# Sifting through films with (11-20) faces that contain arsenic for a given work function

The search here runs through 11 films with (11-20) faces that contain arsenic, looking for a work function of 4.78 eV within 0.05 eV. Each candidate is calculated in turn with PBE, using the unnamed code.

Previous calculations supply the mean nearest-neighbour distance for all of the candidates, collected here.

```
candidate          crystal structure                     film  mean nearest-neighbour distance (Å)
W3AsC2(11-20)                      –   9 Å, As at the surface                               2.1327
Bi2As(11-20)                       –  14 Å, As at the surface                               2.7393
SrPtAs(11-20)               P6_3/mmc                    6.4 Å                               2.6913
In4Sb2AsP(11-20)                   –   8 Å, As at the surface                               2.7970
CoNiAs2(11-20)                 P-3m1                    3.6 Å                               2.3200
Mg2Sn2As3(11-20)                 R3m                    6.1 Å                               2.6719
TiMnSbAs(11-20)                 P3m1                    7.5 Å                               2.5445
NiAs(11-20)                NiAs type                    5.5 Å                               2.3483
Ba2AuPtAs2(11-20)              P-6m2                    4.5 Å                               2.6993
Al2AsP(11-20)                   R-3m                   12.7 Å                               2.5025
AlBAs2(11-20)                    R3m                    5.6 Å                               2.1632
```

Among films with (11-20) faces that contain arsenic, a larger mean nearest-neighbour distance has mostly gone together with a smaller work function in earlier results, and that pattern guides the search.

Starting with Ba2AuPtAs2(11-20), the calculation gives 3.27 eV. Below the target, then. Next in line is W3AsC2(11-20), chosen for its smaller mean nearest-neighbour distance of 2.1327 Å, and it gives 4.85 eV. The last two points suggest, along a straight line, a mean nearest-neighbour distance near 2.1578 Å. Among those left, AlBAs2(11-20) is closest at 2.1632 Å, and its result is 4.99 eV. Against expectation, AlBAs2(11-20) lands further from the target. Clearly mean nearest-neighbour distance alone does not decide the outcome, and the search continues. Since the value is above the target, CoNiAs2(11-20) follows, its mean nearest-neighbour distance of 2.3200 Å being larger. It returns 4.79 eV. That matches the target of 4.78 eV, so this crystal is the one sought.